In this example, the strain along [100] under uniaxial stress is sought at which the mean nearest-neighbour distance of AlInSbP (Pmm2) reaches 2.5710 Å, within 0.0008 Å. The question is answered by calculations with optB88-vdW in SIESTA 5.4.2. It should be kept in mind that runs are possible at 0, +0.75, +1.5 and +2.25 % and at no other settings.

First, the calculation is run at 0 %, giving 2.5642 Å. A value that is too low has been obtained. As stretching a crystal usually moves its atoms apart, the next run is made at +1.5 %. This run yields 2.5726 Å. The target lies between the results at 0 % and +1.5 %, so the next run is made at +0.75 %, between the two. It gives 2.5684 Å. The target of 2.5710 Å lies between the results for the neighbouring settings +0.75 % and +1.5 %, but neither result is within the tolerance. No setting meets the target. The closest is +1.5 %, with 2.5726 Å. A straight line between the two results reaches the target at about +1.21 %.